Among 15 crystals that contain germanium, one with a band gap of 1.081 eV within 0.100 eV is sought. HSE06 calculations in the unnamed plane-wave code, one candidate at a time. Below are the mean nearest-neighbour distances of all candidates, as calculated earlier.

| candidate | structure | mean nearest-neighbour distance (Å) |
|---|---|---|
| SiGe3C4 | Cm | 1.9274 |
| Si5Ge6Pb | P3m1 | 2.4317 |
| SiGe | zinc blende | 2.4038 |
| BaGe5 | P6/mmm | 2.7963 |
| Si6GeSn5N16 | P1 | 1.7894 |
| Si2GeSn3N8 | Cm | 1.9071 |
| Mg2Ge3 | C2/m | 2.8695 |
| Al2Ge3 | Fmmm | 2.7523 |
| SiGe2Sn3N8 | Cm | 1.9528 |
| SrGeO3 | cubic perovskite | 2.0556 |
| GeC | P6_3mc | 1.9729 |
| TaWMo2Si4Ge4 | Imm2 | 2.6391 |
| Sc2GeTe4 | I-4m2 | 2.8945 |
| CoGe2 | fluorite | 2.4139 |
| Si4GeC3 | P-43m | 1.9923 |

In earlier results for crystals that contain germanium, mean nearest-neighbour distances and band gaps mostly move in opposite directions: a larger mean nearest-neighbour distance usually means a smaller band gap. This guides the choice.

For SrGeO3, the first candidate, band gap is 2.082 eV. Above the target, so a larger mean nearest-neighbour distance is tried next. SiGe, at 2.4038 Å, gives 1.095 eV. Close enough to 1.081 eV, so this is the crystal sought.